Among 11 crystals of the CsCl type, one is sought whose maximum zone-centre phonon frequency without LO shift equals 145.9 cm⁻¹ within 9.0 cm⁻¹. The candidates are calculated one after the other with MACE-MPA-0 in MACE.

For each candidate, the volume per atom has already been calculated. The values are as follows.

```
candidate  volume per atom (Å³)
NiHg                     15.740
SrHg                     32.787
ScAg                     20.444
TiCo                     13.270
TiAg                     17.777
NbPt                     17.425
AlCu                     13.225
AlFe                     11.667
AlCo                     11.578
InSn                     27.347
ReW                      15.394
```

Among crystals of the CsCl type, the maximum zone-centre phonon frequency without LO shift has in earlier results mostly fallen as the volume per atom rises, and the search is guided accordingly.

1. Starting with TiAg, the calculated maximum zone-centre phonon frequency without LO shift is 167.1 cm⁻¹.
2. The result lies above the target. The next choice is therefore ScAg, whose volume per atom of 20.444 Å³ is larger. Its result is 141.9 cm⁻¹.

The search is thus complete: this crystal meets the requirement within the tolerance.